Goal: find the pressure at which LuNbSiGeO8 (I-4m2) has a lattice parameter a of 6.692 Å, within 0.005 Å. We use rVV10 calculations in the unnamed code. The data set covers 0, 2, 4 and 8 GPa and no other settings.

Run 1 is at 0 GPa. The result is 6.740 Å. The value so far is too high. Since pressure usually shortens the lattice parameters, the next run uses 4 GPa. It gives 6.689 Å.

This is close enough to 6.692 Å. The search is complete. The runs can be interpolated. This puts exactly 6.692 Å at about 3.76 GPa.